For BaFe2P2 (I4/mmm), I searched for the pressure that sets its lattice parameter c to 11.52 Å, within 0.03 Å, using PBEsol in GPAW. I could only run the calculations at 0, 2.5, 5 and 10 GPa, so the answer has to come from those settings.

I started at 0 GPa and got 12.13 Å. So far the value was too high. It is well established that pressure usually shortens the lattice parameters, so the next setting to try was 2.5 GPa, and it gave 11.96 Å. Fitting a straight line to the last two runs points to about 9.0 GPa. The nearest setting, 10 GPa, gives 11.51 Å. This falls within the tolerance, and I stopped there.